## Biaxial strain in the (110) plane required for a target mean nearest-neighbour distance of TiC (rock salt)

At which biaxial strain in the (110) plane does the mean nearest-neighbour distance of TiC (rock salt) reach 2.154 Å, within 0.001 Å? Calculations with PBEsol in the unnamed plane-wave code answer this. Calculations are available only at -0.8, 0, +0.8 and +1.6 %.

A first run at 0 % yields 2.147 Å. Because stretching a crystal usually moves its atoms apart, a value that is too low calls for a move to +1.6 %. That setting gives 2.154 Å. The target 2.154 Å is met within the tolerance, which ends the search after two runs.